Finding a crystal with a given minimum direct gap among crystals of space group P-43m

Which of 9 crystals of space group P-43m has a minimum direct gap of 1.216 eV, within 0.040 eV? We calculate the minimum direct gap for one candidate at a time, with MS2 in GPAW. We take the structures as relaxed with PBE. For all candidates the mean atomic mass is known in advance. Here it is:

```
candidate,mean atomic mass (u)
Ga4SbAs3,78.2
NaLi4Ag3S4,41.9
Ga4As3P,66.8
KLi4Ag3S4,43.2
GaIn3P4,67.3
Li4InAg3S4,49.5
BaNaIn3P4,69.9
NaCaIn3P4,59.0
NaSrIn3P4,64.3
```

We draw on earlier results for crystals of space group P-43m. In these, a higher mean atomic mass mostly means a smaller minimum direct gap. That steers the choice.

Candidate one is NaCaIn3P4. The calculation gives 0.811 eV. The value falls short. We choose KLi4Ag3S4, whose mean atomic mass of 43.2 u is lower. The calculation yields 1.195 eV. This is within the tolerance of the target, and the search stops after two runs.